Our search covers 15 films with (110) faces that contain germanium. The target is a work function of 4.049 eV with a tolerance of 0.040 eV. Each step is one calculation with r2SCAN in VASP. Earlier calculations give the mean nearest-neighbour distance of each candidate. The table below lists these values.

```
candidate,crystal structure,film,mean nearest-neighbour distance (Å)
Si2GeC(110),I-42d,5.3 Å,1.9700
TiNbGe4(110),F222,6.5 Å,2.5389
In2Ge(110),antifluorite,9.5 Å,2.9103
NiRu2Si2Ge(110),P4/mmm,4.2 Å,2.4292
NbWGe4(110),C2/m,12.4 Å,2.6627
ZnRu2Ge(110),P4/mmm,8.4 Å,2.5446
LiPd2Ge(110),Heusler,4.2 Å,2.5997
RuGe(110),CsCl type,8.5 Å,2.5579
NiIrSiGe(110),Pmm2,6.8 Å,2.3744
CoNiSiGe(110),Pmm2,4.4 Å,2.3292
VWSi2Ge2(110),P4/mmm,6.8 Å,2.5284
Li2CdGe(110),Heusler,9.0 Å,2.7777
Ge3C2(110),Imm2,4.9 Å,1.9944
IrGeP(110),Pmn2_1,10.1 Å,2.3289
VWGe4(110),C2/m,6.1 Å,2.5657
```

We can make use of earlier results for films with (110) faces that contain germanium. In those, the mean nearest-neighbour distance and the work function mostly move in opposite directions, so a larger mean nearest-neighbour distance points to a smaller work function.

We start the search with Ge3C2(110) and obtain 4.668 eV. That is too high, so next we pick a crystal with a larger mean nearest-neighbour distance: NiIrSiGe(110), at 2.3744 Å. It gives 4.728 eV. With NiIrSiGe(110) we moved away from the target, not toward it. The mean nearest-neighbour distance is a guide, not a rule, so the search continues. We are above the target, so the next crystal should have a larger mean nearest-neighbour distance. Li2CdGe(110) fits, with 2.7777 Å, and gives 3.521 eV. From the last two points, a straight line gives a mean nearest-neighbour distance of about 2.6013 Å for the target. We pick LiPd2Ge(110), whose mean nearest-neighbour distance of 2.5997 Å is nearest, and obtain 4.022 eV. This is within the tolerance of the target, so this crystal is the one we were looking for.